## Searching among films with (101) faces for a given electron affinity

The task is to find, among 9 films with (101) faces, a crystal with an electron affinity of 4.538 eV, to within 0.100 eV. Each candidate is calculated separately with HSE06 in VASP. The band gap of each candidate has been calculated before. These results are collected below.

```
candidate      crystal structure    film  band gap (eV)
TiO2(101)               I4_1/amd  14.0 Å            4.0
CaWO4(101)                I4_1/a  14.2 Å            5.9
SrB2C2(101)               I4/mcm   8.9 Å            1.1
SnO2(101)                 rutile   8.0 Å            2.2
SrAlGaS4(101)             P4/nbm   9.2 Å            3.6
BeO(101)                P4_2/mnm   4.6 Å            6.9
SiO2(101)                 rutile   9.0 Å            6.1
GeO2(101)               P4_12_12  12.3 Å            5.1
ZrGeO4(101)               I4_1/a   4.4 Å            5.0
```

In earlier results for films with (101) faces, crystals with a larger band gap mostly show a smaller electron affinity. The choice of candidate follows this trend. The search opens with SnO2(101), whose electron affinity turns out to be 6.013 eV. The value is above the target. We therefore choose TiO2(101), which has a larger band gap of 4.0 eV, and obtain 4.520 eV. This is within the tolerance of the target, so this crystal is the one we were looking for.